Finding the thickness of a film with (110) faces that gives K2PtCl6 (Fm-3m) the band gap we want

At which thickness of a film with (110) faces does K2PtCl6 (Fm-3m) reach a band gap of 3.964 eV, within 0.020 eV? I worked this out with PBE0@PBE calculations in GPAW. For the geometries, I used structures relaxed with PBEsol. Keep in mind that the calculations can only be done at 3.4, 6.9, 10.3 and 13.7 Å.

The run at 3.4 Å came first, with 4.487 eV.

After the first result came back too high at an end of the range, the search could only go one way. 10.3 Å was next in line and returned 3.977 eV. That was close enough, so the search ended after two runs.